**A crystal with the wanted volume per atom among crystals of space group Cmc2_1**

The question is which of 12 crystals of space group Cmc2_1 has a volume per atom of 21.21 Å³, within 0.70 Å³. I calculate the volume per atom with LDA in VASP, one candidate at a time. Here is the known mean atomic mass of every candidate.

| candidate | mean atomic mass (u) |
|---|---|
| Si2N2O | 20 |
| MnSe | 67 |
| GaInTe3 | 113 |
| LaSbO4 | 54 |
| MgZrTiO5 | 30 |
| Si3GeC2 | 30 |
| Na2GeO3 | 28 |
| TiNbMn3Fe | 60 |
| Ba2YGaTe5 | 119 |
| CsHgSbS3 | 92 |
| LiFeF3 | 24 |
| LuTaO4 | 70 |

For crystals of space group Cmc2_1, earlier results show the mean atomic mass and the volume per atom mostly rising together. I use this to pick the next candidate. Si3GeC2 goes first, at 13.01 Å³. Too low, so I move to a higher mean atomic mass. MnSe has 67 u and comes out at 21.53 Å³. That is within the tolerance, so this is the crystal the search was for.